# Searching films that contain tantalum for a target density of states near the Fermi level

Which of 10 films that contain tantalum has a density of states near the Fermi level of 0.67 states/eV per atom, within 0.02 states/eV per atom? I calculate the density of states near the Fermi level with PBE in VASP, one candidate at a time. The table gives the mean nearest-neighbour distance of each candidate, taken from earlier calculations.

```
candidate         crystal structure                     film  mean nearest-neighbour distance (Å)
TaNi2(110)                   I4/mmm                    6.7 Å                                2.521
Ta5Nb2N7(11-20)                   –  10 Å, Nb at the surface                                2.177
TaSi2(001)                        –   9 Å, Ta at the surface                                2.589
TiTaS2(100)                    Imm2                    4.9 Å                                2.464
TaNbC2(10-10)                  R-3m                    3.7 Å                                2.103
TaNbSi4(001)                      –   9 Å, Nb at the surface                                2.569
TaNb2C3(001)                   Immm                    9.5 Å                                2.168
TaAl(11-20)                 WC type                    5.9 Å                                2.750
Ta2NbC3(001)                      –  13 Å, Nb at the surface                                2.187
TaNb3V2N6(10-10)              P-62m                   13.0 Å                                2.105
```

In earlier results for films that contain tantalum, the density of states near the Fermi level mostly rises with the mean nearest-neighbour distance, so a larger mean nearest-neighbour distance points to a higher density of states near the Fermi level. I picked candidates on that basis.

TaNb3V2N6(10-10) comes first, and its density of states near the Fermi level is 0.47 states/eV per atom. Since the value is below the target, I choose TiTaS2(100), whose mean nearest-neighbour distance is larger at 2.464 Å. Its result is 0.54 states/eV per atom. The result is too low. I move to a larger mean nearest-neighbour distance and try TaSi2(001) (2.589 Å), which gives 0.80 states/eV per atom. From a straight line through the last two points, the target should lie at a mean nearest-neighbour distance of about 2.526 Å. Among the remaining crystals, TaNi2(110) at 2.521 Å is closest. It gives 0.68 states/eV per atom. So this crystal is the one I was looking for, found after four runs.